The task is to identify which of 8 crystals of space group P6_3/mmc that contain phosphorus has a maximum zone-centre phonon frequency without LO shift within 8.0 cm⁻¹ of 419.7 cm⁻¹, calculating the maximum zone-centre phonon frequency without LO shift with PBEsol in VASP for one candidate at a time.

The candidates and their mean nearest-neighbour distances, as obtained in earlier calculations, are as follows.

\begin{tabular}{lr}
\hline
candidate & mean nearest-neighbour distance (Å) \\
\hline
BaAuP & 2.804 \\
BaIn2P2 & 2.744 \\
AlP & 2.347 \\
ReP2 & 2.408 \\
HgP2 & 2.573 \\
SrLiP & 2.737 \\
CaIn2P2 & 2.664 \\
Li2CuP & 2.424 \\
\hline
\end{tabular}

Earlier results for crystals of space group P6_3/mmc that contain phosphorus show that those with a larger mean nearest-neighbour distance mostly have a lower maximum zone-centre phonon frequency without LO shift. This guides the choice of candidates.

The first candidate is BaIn2P2, with a maximum zone-centre phonon frequency without LO shift of 263.1 cm⁻¹.

Too low. Next is Li2CuP, whose mean nearest-neighbour distance is smaller at 2.424 Å. Result: 453.4 cm⁻¹.

Too high. Next is HgP2, whose mean nearest-neighbour distance is larger at 2.573 Å. Result: 531.6 cm⁻¹.

The result for HgP2 departs from the expected trend, which shows that the mean nearest-neighbour distance is only a rough guide. The search proceeds. To bring the value down, SrLiP is chosen for its larger mean nearest-neighbour distance of 2.737 Å. It yields 418.1 cm⁻¹.

This is the crystal the search was looking for.